Finding the right effective electron mass among crystals of space group Pm

Among 9 crystals of space group Pm, one was sought with an effective electron mass of 0.34 mₑ, within 0.02 mₑ. The PBE calculations, run in CP2K 2026.2, took one candidate at a time.

Earlier calculations had already given the minimum direct gap of each candidate, as listed below.

```
candidate,minimum direct gap (eV)
TaNbAs2O8,2.19
Ge2SnN4,0.92
Sb2As2Te5Se,0.40
AlGa2BN4,2.75
ZrSi2GeO8,1.49
Mg3Zn4CdSe8,1.39
Mg3Zn4CdTe8,1.21
Si2Ge3PbN8,1.41
Mg3Zn4CdS8,2.17
```

Among crystals of space group Pm, a larger minimum direct gap had mostly gone together with a larger effective electron mass in earlier results. The search made use of this.

1. First came Mg3Zn4CdTe8, and its effective electron mass turned out to be 0.11 mₑ.
2. The result fell short, so a crystal with a larger minimum direct gap came next. ZrSi2GeO8, at 1.49 eV, gave 0.57 mₑ.
3. A linear estimate from the last two results pointed to a minimum direct gap of roughly 1.35 eV. The closest candidate left was Mg3Zn4CdSe8 (1.39 eV), which gave 0.12 mₑ.
4. Since the value was below the target, Si2Ge3PbN8 was tried next, with a larger minimum direct gap of 1.41 eV. The result was 0.33 mₑ.

The match was close enough to 0.34 mₑ, and the search among the crystals ended with this one.